Which pressure brings the shortest interatomic distance of C (diamond) to 1.507 Å, within 0.001 Å, was established by successive LDA calculations with the unnamed code. Only the settings 0, 4.5, 15 and 22.5 GPa can be examined, as the runs are restricted to these values.

At 0 GPa, the initial run yields 1.529 Å. Because pressure usually brings the atoms closer together, a result that is too high points to the side of the range where 4.5 GPa lies, and the run at that setting gave 1.524 Å.

A straight line through the last two results reaches the target at about 19.8 GPa. The nearest available setting is 22.5 GPa, which gives 1.507 Å. That result falls within the tolerance, which brought the search to an end.